Among 12 crystals of space group Cm, we look for a formation energy of −1.95 eV/atom within 0.08 eV/atom, computing each candidate with r2SCAN in VASP 6.6.1.

The table below lists the volume per atom of each candidate from earlier calculations.

```
candidate    volume per atom (Å³)
Ga3In2Sb4As                 29.94
Zr2HfTi3N6                  10.76
AlGaIn4As6                  26.48
MgZnGeO4                    11.85
TaWSi3Ge                    14.35
Hg7Te5Se2                   33.79
Al3InAsP3                   22.26
In6Sb2As2PN                 27.40
Zn3CdHg2Se6                 25.92
BaSrSb2O6                   14.79
LiZrTiBiO6                  14.48
W2GeSn3                     18.45
```

Among crystals of space group Cm, a larger volume per atom mostly goes with a higher formation energy, according to earlier results. We use this to pick the next candidate.

We start with Al3InAsP3. The calculation gives −0.62 eV/atom.

This is too high, so we take a crystal with a smaller volume per atom next: MgZnGeO4, whose volume per atom is 11.85 Å³. It gives −2.00 eV/atom.

That is within the tolerance, so the search has found its crystal.